# Looking through films with (11-20) faces for a target electron affinity

Among 10 films with (11-20) faces, one with an electron affinity of 3.63 eV, within 0.09 eV, is wanted. The calculations are done with LAK in VASP, candidate by candidate. The structures used here come from an earlier relaxation with r2SCAN, not with the method of the present calculations. We start from the band gap of each candidate, which earlier calculations have already provided:

| candidate | crystal structure | film | band gap (eV) |
|---|---|---|---|
| MgHg2S3(11-20) | P3m1 | 6.2 Å | 1.87 |
| Li2S(11-20) | P6_3/mmc | 7.8 Å | 3.75 |
| HgPbS2(11-20) | R3m | 8.2 Å | 1.83 |
| CaZn2P2(11-20) | P-3m1 | 8.0 Å | 1.80 |
| MgCdS2(11-20) | R-3m | 15.2 Å | 1.48 |
| Al3AsPN(11-20) | P3m1 | 7.3 Å | 1.91 |
| AlGaIn3P5(11-20) | R3m | 8.1 Å | 1.94 |
| KClO3(11-20) | R3m | 11.4 Å | 5.95 |
| Al2GaIn2P5(11-20) | R3m | 4.0 Å | 2.53 |
| HgCdTe2(11-20) | P3m1 | 6.9 Å | 1.66 |

Earlier results for films with (11-20) faces show that those with a larger band gap mostly have a smaller electron affinity. We use this to guide the choice of the next candidate. For Al2GaIn2P5(11-20), the first candidate, the calculated electron affinity is 3.52 eV. The value falls short of the target, so we go to a smaller band gap. For Al3AsPN(11-20) (band gap 1.91 eV), the result is 3.64 eV. This crystal is the one we were looking for, so the search ends after two runs.